The aim is to find the strain along [0001] under uniaxial stress at which SiC (P3m1) has a density of 3.21 g/cm³, to within 0.01 g/cm³. I use Tersoff in LAMMPS 22 Jul 2025. I can run calculations only at the following settings: 0, +1.5, +3 and +4.5 %.

At +4.5 %, the result is 3.18 g/cm³. The value so far is too low. Since stretching a crystal usually lowers its density, I moved to +3 %, which gives 3.22 g/cm³.

That is within the tolerance, so the search ends here. An interpolation between the runs places exactly 3.21 g/cm³ near +3.38 %.